Using PBEsol in GPAW, I look for the share of Zr replaced by Hf at which ZrSiGe (F222) reaches a mean nearest-neighbour distance of 2.6747 Å, within 0.0007 Å. I can run calculations only at the following settings: 0, 25, 50, 75 and 100 %.

At 25 %, the result is 2.6769 Å. This is too high. A single run does not tell me the direction, so I add a run at 0 % and get 2.6823 Å. Since the last step went the wrong way, the next run is at 75 %. The result is 2.6678 Å. The linear estimate from the last two runs is about 39 %. I run the closest setting, 50 %, and get 2.6733 Å. The search ends without a match. Results for 25 % and 50 %, adjacent settings, fall on either side of 2.6747 Å, and both are outside the tolerance. 50 % comes closest at 2.6733 Å. Interpolating linearly between them, I estimate the target setting at about 40 %.